Crystals that contain tin: selection by Fermi velocity

The aim is to find which of 13 crystals that contain tin has a Fermi velocity of 5.22 ×10⁵ m/s, within 0.30 ×10⁵ m/s. The Fermi velocity is calculated with PBEsol in GPAW, one candidate at a time. Values of the mean nearest-neighbour distance for the candidates are known from earlier calculations and are collected below.

| candidate | structure | mean nearest-neighbour distance (Å) |
|---|---|---|
| NaSn | P4/mmm | 3.1801 |
| SrAlSn | P-6m2 | 2.9361 |
| Fe3Sn | Fm-3m | 2.5670 |
| PdSn | CsCl type | 2.8671 |
| Ge2Sn | P6/mmm | 2.8921 |
| LiNi2Sn | Heusler | 2.5642 |
| ZrVSnC | P3m1 | 2.1688 |
| MgZrRuSn | F-43m | 2.8656 |
| GeSn2C | Cm | 2.3065 |
| LiZnAuSn | F-43m | 2.8157 |
| MgZnAgSn | F-43m | 2.9223 |
| CuPd2Sn | P-6m2 | 2.5988 |
| Sn2NCl | P-4m2 | 2.3593 |

Earlier results for crystals that contain tin indicate that the mean nearest-neighbour distance and the Fermi velocity mostly rise together. Candidates with a larger mean nearest-neighbour distance are therefore expected to have a higher Fermi velocity. The first candidate is SrAlSn, whose Fermi velocity comes out as 6.54 ×10⁵ m/s. The result lies above the target, so the search turns to LiZnAuSn, whose mean nearest-neighbour distance of 2.8157 Å is smaller. Its calculated value is 10.63 ×10⁵ m/s. Contrary to the rule of thumb, LiZnAuSn gives a value further from the target. This shows that the mean nearest-neighbour distance does not decide the outcome alone, and the search goes on. Since the result is above the target, a crystal with a smaller mean nearest-neighbour distance is chosen next. This is Sn2NCl, whose mean nearest-neighbour distance is 2.3593 Å, and its result is 4.22 ×10⁵ m/s. The result lies below the target, so the search turns to LiNi2Sn, whose mean nearest-neighbour distance of 2.5642 Å is larger. Its calculated value is 5.39 ×10⁵ m/s. This crystal meets the target of 5.22 ×10⁵ m/s within the tolerance, and the search ends after four runs.